Search over pressure for a target volume per atom of ReB2 (P6_3/mmc)

The question addressed is at which pressure the volume per atom of ReB2 (P6_3/mmc) reaches 8.794 Å³, within 0.020 Å³. This is answered by PBEsol calculations in the unnamed code. The runs are limited to 0, 4, 8, 12 and 16 GPa, and no other settings can be calculated.

A first run was made at 0 GPa, giving 8.991 Å³. It is known that pressure lowers the volume per atom. As the current value is too high, 8 GPa is chosen for the next run, and a value of 8.797 Å³ is obtained. This agrees with the target of 8.794 Å³ within the tolerance. The search is therefore completed, after two runs.